We look for the biaxial strain in the (001) plane that gives Fe3CoB4 (Pm) a mean nearest-neighbour distance of 1.9386 Å, within 0.0010 Å. Each run is a PET-OMat-S calculation in UPET. Only the settings -2.25, -1.5, -0.75 and 0 % can be used for the runs.

First we calculate at 0 %. This gives 1.9637 Å.
With -0.75 % we get 1.9576 Å. We chose this setting because the last value was too high and stretching a crystal usually moves its atoms apart.
Right direction, too small a step. We continue to -1.5 %. The result is 1.9501 Å.
A straight line through the last two runs reaches the target at about -2.65 %. The nearest available setting is -2.25 %. It gives 1.9389 Å.
The result is within the tolerance. The search is done.

Here are all the runs, listed in the order in which they were done.

```
strain (%)  mean nearest-neighbour distance (Å)
0                                        1.9637
-0.75                                    1.9576
-1.5                                     1.9501
-2.25                                    1.9389
```